### Tuning the mean nearest-neighbour distance of WTe2 (single layer) by strain along the line at right angles to a shortest lattice vector under uniaxial stress

Target: a mean nearest-neighbour distance of 2.7100 Å for WTe2 (single layer), within 0.0005 Å. Calculations with PBEsol in Quantum ESPRESSO 7.5 search over strain along the line at right angles to a shortest lattice vector under uniaxial stress. The search is limited to runs at -1.6, -0.8, 0, +0.8 and +1.6 %.

Run one: 0 %, with 2.7197 Å.

It is known that stretching a crystal usually moves its atoms apart. With the current value too high, the next setting is -1.6 %, giving 2.7097 Å. This is within tolerance of the target, 2.7100 Å, and the search ends after two runs.